For NbMo2CN2 (Pm), which biaxial strain in the (001) plane gives a volume per atom of 10.88 Å³, within 0.02 Å³? I find out by running PET-MAD-S 1.6 calculations in UPET 0.3.1. You can choose among -3.6, -2.4, -1.2 and 0 %, since these are the settings at which runs can be done.

The first calculation is at 0 %. It gives 11.17 Å³.

With the value too high, I look at what we know: stretching a crystal usually gives it more volume. This points me to -1.2 %, and that run gives 11.02 Å³.

According to a linear estimate from the last two runs, about -2.3 % should hit the target. The nearest available choice is -2.4 %. It yields 10.88 Å³.

This meets the target of 10.88 Å³ within the tolerance, and the search stops.